Target: a Fermi velocity of 2.175 ×10⁵ m/s, with a tolerance of 0.080 ×10⁵ m/s. Candidates: 9 crystals of space group I4/mmm. Each is calculated in turn with TPSS in VASP. Before these calculations, the structures were relaxed with PBEsol. The table below gives the known mean atomic mass of every candidate.

| candidate | mean atomic mass (u) |
|---|---|
| VAl3 | 33 |
| TaAl3 | 65 |
| TiTaAl2 | 71 |
| Co2NiCu | 60 |
| TaAl2Ru | 84 |
| TaSi2 | 79 |
| Ti2W | 93 |
| Ni2Cu | 60 |
| InCo2Ni | 73 |

Earlier results for crystals of space group I4/mmm show that those with a higher mean atomic mass mostly have a higher Fermi velocity. We use this to guide the choice.

We start with TaAl3. Its Fermi velocity comes out as 3.511 ×10⁵ m/s. The last value is too high. A lower mean atomic mass points to Co2NiCu, at 60 u, which gives 2.839 ×10⁵ m/s. That result is too high, so a crystal with a lower mean atomic mass comes next: VAl3, whose mean atomic mass is 33 u. It gives 2.158 ×10⁵ m/s. That matches the target within the tolerance. This crystal is the one we were looking for.